The task is to pick out, from 8 crystals of space group P-4m2 that contain antimony, one that has an elastic constant C11 of 56 GPa within 1 GPa. We calculate the elastic constant C11 for a single candidate at a time with SevenNet-l3i5, run in SevenNet.

The table below lists the formation energy of all candidates, taken from calculations done earlier.

| candidate | formation energy (eV/atom) |
|---|---|
| AlGa3Sb2As2 | -0.23 |
| In2SbP | -0.16 |
| In2SbAs | -0.16 |
| Ga2SbAs | -0.22 |
| In4Sb3P | -0.13 |
| Ga2SbP | -0.23 |
| GaInSb2 | -0.12 |
| AlTlSb2 | -0.03 |

A helpful pattern comes from earlier results for crystals of space group P-4m2 that contain antimony: when the formation energy is higher, the elastic constant C11 is mostly lower. We use this to decide where to look.

For In2SbAs, the first candidate, the result is 66 GPa.

The result is too high. Following our rule, we turn to GaInSb2, which has a higher formation energy of -0.12 eV/atom, and obtain 56 GPa.

That is close enough to 56 GPa, which makes this crystal the one we wanted. We needed two runs to find it.